The share of Si replaced by Ge at which Si2N2O (Cmc2_1) reaches the wanted maximum zone-centre vibration frequency

To find the share of Si replaced by Ge that gives Si2N2O (Cmc2_1) a maximum zone-centre vibration frequency of 839.3 cm⁻¹ (within 30.0 cm⁻¹), I ran MACE with MACE-MPA-0 at several settings. The calculations can only be done at 0, 25, 50, 75 and 100 %, so those are the values to pick from.

I began with a run at 50 %. It came out at 927.1 cm⁻¹. That was above the target, and one run can't show the direction. A second run at 25 % gave 1020.6 cm⁻¹.

A straight line through the last two runs reaches the target at about 73 %. The nearest available setting is 75 %. It gave 915.6 cm⁻¹. That went the right way, but not far enough. Next was 100 %, further on. It gave 782.5 cm⁻¹. The search ends without a match. The target of 839.3 cm⁻¹ lies between the results for 75 % and 100 %, which are neighbouring settings. Both miss the tolerance. 100 % comes closest, with 782.5 cm⁻¹. A line between the two points gives about 89 %.